# Finding the biaxial strain in the (0001) plane at which ZrHf2Se6 (P-3m1) reaches a given strain normal to the plane

For ZrHf2Se6 (P-3m1), a strain normal to the plane of -0.5 % is wanted, with a tolerance of 0.1 %. The biaxial strain in the (0001) plane is changed from run to run, and the strain normal to the plane is calculated each time with PBE+D3(BJ) in VASP 6.6.1. The choice of settings is limited, since a run can be set up only at -2.4, -1.2, +1.2 and +2.4 %.

The search is started at -1.2 %, where 0.5 % is obtained. The result obtained so far is too high. This can be corrected by using the fact that a crystal that is stretched in a plane usually gets thinner across it. On that basis +2.4 % is chosen, giving -1.0 %. From the last two runs, a straight line gives about +1.2 % for the target. The closest available setting, +1.2 %, is chosen, and -0.5 % is found. This is within the tolerance, so the search is complete.